## Search for a target Debye temperature among crystals that contain arsenic

The search seeks, among 8 crystals that contain arsenic, one with a Debye temperature of 291.8 K to within 10.0 K, calculating each candidate in turn with PET-OMAD-S in UPET 0.3.1. Each candidate's mean atomic mass, known in advance, is given below.

```
candidate           mean atomic mass (u)
Al5AsP4 (Cm)                        33.4
Y4BiAs3 (Pm-3m)                     98.7
Al2InBi2As (Cm)                    110.3
Al6AsP5 (Cm)                        32.6
Al5SbAs3P (Cm)                      51.2
Al2In2SbAs3 (Fmm2)                  78.8
In7SbAs5P (R3m)                     95.1
AlIn2AsP2 (I-4m2)                   65.6
```

Earlier results for crystals that contain arsenic show that those with a higher mean atomic mass mostly have a lower Debye temperature, which guides the choice of candidates.

The first calculation, of Al5SbAs3P, yields 360.3 K. To lower the result, AlIn2AsP2, with a higher mean atomic mass of 65.6 u, is calculated next: 300.4 K. This meets the target of 291.8 K within the tolerance, so the crystal is the one looked for.